Target: a maximum zone-centre phonon frequency without LO shift of 320.5 cm⁻¹ (within 0.7 cm⁻¹) for CaGa2P2 (P6_3/mmc). The pressure is varied and each setting is calculated with PBE in VASP 6.6.1. The entries for this crystal cover 0, 1, 2 and 3 GPa and no other settings.

At 3 GPa, the starting point, the result is 330.0 cm⁻¹. Because the first run, at the end of the range, gave too high a value, all remaining candidates lie on one side. The next is 1 GPa, with a result of 320.1 cm⁻¹. The setting 1 GPa meets the target, giving 320.1 cm⁻¹. Interpolation between the runs puts the exact value of 320.5 cm⁻¹ at about 1.08 GPa.